At which strain along [0001] under uniaxial stress does the Fermi velocity of Sr2N (R-3m) come to 5.28 ×10⁵ m/s, within 0.01 ×10⁵ m/s? We answer this with WC calculations in SIESTA. Only the following settings can be computed: 0, +0.8, +1.6 and +2.4 %.

The search begins at 0 %. This gives 5.12 ×10⁵ m/s. An extreme setting was tried first. The value there is too low. Only one direction is left open. Setting +0.8 % is run next. It yields 5.20 ×10⁵ m/s.

Draw a straight line through the last two points. It meets the target near +1.60 %. At +1.6 %, the closest setting, we get 5.28 ×10⁵ m/s. The target of 5.28 ×10⁵ m/s is met within the tolerance. The search stops here.

All runs from the steps above are collected below in the order in which they were made.

```
strain (%)  mean Fermi velocity (×10⁵ m/s)
0                                     5.12
0.8                                   5.20
1.6                                   5.28
```